### On the pressure required for a given lattice parameter a in SrSnO3 (cubic perovskite)

This page records a search for the pressure that brings the lattice parameter a of SrSnO3 (cubic perovskite) to 4.0378 Å (tolerance 0.0040 Å), using PBEsol as implemented in Quantum ESPRESSO 7.5. Runs can be carried out at 0, 2.5, 5 and 10 GPa and at no other settings.

At 5 GPa, the initial calculation yields 4.0202 Å. The result up to this point is too low. Given that pressure usually shortens the lattice parameters, the setting 0 GPa is taken next, and it gives 4.0606 Å. According to a straight line through the last two values, the target should be met at roughly 2.8 GPa. The run at 2.5 GPa, the nearest setting available, gives 4.0401 Å. This agrees with the target of 4.0378 Å within the tolerance, and the search ends after three runs.